Matching a chosen band gap within crystals of three elements

The search covers 15 crystals of three elements, looking for a band gap of 1.37 eV give or take 0.10 eV. Each candidate is calculated in turn, with PBEsol+D3(BJ) in SIESTA. Earlier calculations give the formation energy of each candidate, as listed below.

| candidate | structure | formation energy (eV/atom) |
|---|---|---|
| GaCuS2 | I-42d | -0.7239 |
| Cs4SeS4 | P-43m | -0.9872 |
| Zn5Te2S3 | I-4m2 | -0.4779 |
| SrBi2O6 | P-31m | -1.4025 |
| Na7LiO4 | P-43m | -1.4397 |
| LuOF | R-3m | -4.0211 |
| Cd2TeSe | Pmn2_1 | -0.3405 |
| GaCuTe2 | I-42d | -0.0716 |
| BaSi6N8 | Imm2 | -1.4975 |
| MgZnO2 | P3m1 | -2.1557 |
| Zn2SeS | Ima2 | -0.6306 |
| CdSnO3 | R32 | -1.5121 |
| Si3Sn3N8 | Pm | -0.5926 |
| Ga2InN3 | Imm2 | -0.5822 |
| Ga2SeS | Cm | -0.6574 |

Earlier results for crystals of three elements show that those with a higher formation energy mostly have a smaller band gap. This guides the choice here, though the rule is drawn from crystals of three elements only.

1. First candidate: GaCuTe2. It gives 0.52 eV.
2. Below the target, so the search moves to a lower formation energy. GaCuS2, with -0.7239 eV/atom, gives 1.20 eV.
3. Linear estimate from the last two results: a formation energy of about -0.8870 eV/atom. The closest remaining candidate is Cs4SeS4, at -0.9872 eV/atom. It gives 1.40 eV.

This is the crystal that was looked for, so the search ends here.